Screening crystals of space group C2 for a target band gap

Question: which of 9 crystals of space group C2 has a band gap of 2.33 eV, within 0.09 eV? The band gap is calculated for one candidate at a time with PBE+D3(BJ) in the unnamed plane-wave code. Earlier calculations give the following mean nearest-neighbour distance for the candidates.

| candidate | mean nearest-neighbour distance (Å) |
|---|---|
| MgTiP2S6 | 2.16 |
| KLiH2O2 | 1.38 |
| Te11Se | 2.85 |
| KCuH2O2 | 1.40 |
| SeS2 | 2.14 |
| Bi4Se3O3 | 2.39 |
| Li3Al2GaS6 | 2.32 |
| TaSeS | 2.51 |
| MgTiP2Te6 | 2.53 |

The choice of candidate relies on earlier results for crystals of space group C2, in which a larger mean nearest-neighbour distance mostly came with a smaller band gap.

Run 1: Bi4Se3O3. Result 0.31 eV. A smaller mean nearest-neighbour distance should raise the result. Candidate KCuH2O2 (1.40 Å) gives 2.32 eV. The target was 2.33 eV, and this crystal meets it. Search stopped after two runs.